Search among films that contain tellurium for a target ionisation energy

We look for a crystal among 12 films that contain tellurium with an ionisation energy of 5.8 eV, to within 0.1 eV. Each run covers one candidate, with PBE in CP2K. Relaxation of the structures was done earlier, with PBEsol.

The table lists the band gap of each candidate as obtained in earlier calculations.

```
candidate          crystal structure    film  band gap (eV)
Pb4TeSe2S(110)                  P4mm   9.2 Å           0.49
PdPtTe4(001)                  P2_1/c   6.6 Å           0.25
Ge4SnTe4Se(11-20)                R3m   4.2 Å           0.61
Pb2TeSe(110)                  Pmc2_1  15.9 Å           0.35
Pt2TeSe2S(010)                    Cm   3.8 Å           0.57
Ge4SnTe3Se2(010)                  Cm   8.2 Å           0.64
Sc2TeSeO(11-20)                  R3m   3.7 Å           1.43
GaAgTe2(110)                   I-42d   6.7 Å           0.81
Cd2SnTeSe2(11-20)               P3m1   8.4 Å           0.36
Zn2CdTe3(100)                  I-4m2  11.0 Å           1.55
TlBiTe2(11-20)                  R-3m   4.5 Å           0.97
Zn2Te3O8(001)                   C2/c  17.3 Å           3.28
```

Among films that contain tellurium, a larger band gap has mostly gone with a higher ionisation energy in earlier results, and the choice follows this.

Ge4SnTe3Se2(010) comes first and gives 4.6 eV. The value falls short, so we choose a larger band gap. Zn2Te3O8(001), with 3.28 eV, gives 5.8 eV. With the target, 5.8 eV, met, this is the crystal sought. The search ends after two runs.